**Selection of a crystal with a prescribed transverse speed of sound from crystals of four elements**

Out of 14 crystals of four elements, the search looks for one with a transverse speed of sound of 3.72 km/s ± 0.09 km/s. Each candidate is calculated in turn with r2SCAN in VASP 6.6.1. Listed below is the mean atomic mass of each candidate, which is known beforehand.

\begin{tabular}{lrr}
\hline
candidate & structure & mean atomic mass (u) \\
\hline
Ca6AuSiN2 & Fm-3m & 49.35 \\
Ge3TeSeS & P3m1 & 76.09 \\
Ga2CdPbAs4 & I-42m & 94.84 \\
Ba2BiPO6 & Fm-3m & 61.06 \\
KSnPBr2 & P-6m2 & 69.72 \\
CsKMgSe2 & P-4m2 & 70.85 \\
BaZr2PbO6 & P4/mmm & 62.30 \\
NaLaAsI & P4/mmm & 90.93 \\
ScAlInN3 & P3m1 & 38.13 \\
In4GeBi2Te & I-42m & 134.68 \\
Ca6SnPbO2 & Fm-3m & 59.84 \\
Mg4HfSiO8 & F-43m & 30.84 \\
Hf2SiSnO8 & Pmmm & 52.65 \\
Cu2HgSiS4 & I-42m & 60.50 \\
\hline
\end{tabular}

The choice of candidate is guided by earlier results for crystals of four elements: where the mean atomic mass is higher, the transverse speed of sound is mostly lower.

Cu2HgSiS4 is taken first. Its transverse speed of sound comes out as 2.42 km/s. Since the result is below target, Mg4HfSiO8 is chosen for its lower mean atomic mass of 30.84 u. It gives 3.98 km/s. A straight line through the last two results puts the target at a mean atomic mass of about 35.78 u. Of the remaining candidates, ScAlInN3 comes nearest (38.13 u) and gives 4.75 km/s. Against the guiding tendency, the value for ScAlInN3 is further from the target. The search continues, taking this into account, since the mean atomic mass is not decisive on its own. As the result exceeds the target, the next candidate should have a higher mean atomic mass. Ca6SnPbO2, with 59.84 u, yields 3.40 km/s. A linear estimate from the last two results places the target near a mean atomic mass of 54.69 u. The closest remaining candidate is Hf2SiSnO8, at 52.65 u, which yields 3.75 km/s. This value lies within the tolerance, which identifies the crystal sought. The search stops after five runs.